Progress on finding the pressure that gives Ag2O (Pn-3m) the wanted elastic constant C11

For Ag2O (Pn-3m) we set out to find the pressure at which its elastic constant C11 reaches 114.18 GPa, within 2.00 GPa, by calculation with PBEsol in VASP. Our runs are restricted to 0, 3, 6 and 12 GPa, which means any answer must come from among these points.

Our starting point was 0 GPa, where the calculation gave 89.38 GPa.

Since the first result was too low and had come from a setting at the edge of the range, every remaining candidate lay on a single side of it. The search moved to 3 GPa, and this run gave 102.42 GPa.

The last two runs, joined by a straight line, point to about 5.7 GPa. At 6 GPa, the nearest setting we could use, the calculation gave 114.85 GPa.

The result matches the target of 114.18 GPa within the tolerance, and with three runs made the search was finished.

The table below lists all runs described so far, in the order in which they were made.

<table>
<tr><th>pressure (GPa)</th><th>C11 (GPa)</th></tr>
<tr><td>0</td><td>89.38</td></tr>
<tr><td>3</td><td>102.42</td></tr>
<tr><td>6</td><td>114.85</td></tr>
</table>